The density of In2Pt (antifluorite) is to be brought to 10.771 g/cm³, within 0.020 g/cm³, by choosing the pressure. Calculations use SevenNet-0 in SevenNet. Only the settings 0, 1, 2, 3 and 4 GPa are available for calculation.

A first calculation at 0 GPa gives 10.335 g/cm³. The last result was too low. The relevant physical fact is that pressure raises the density. Accordingly, 1 GPa was chosen next. This run gave 10.450 g/cm³.

The last two runs, joined by a straight line, point to about 3.8 GPa. The closest available setting, 4 GPa, gives 10.771 g/cm³. This is within the tolerance. The search is complete.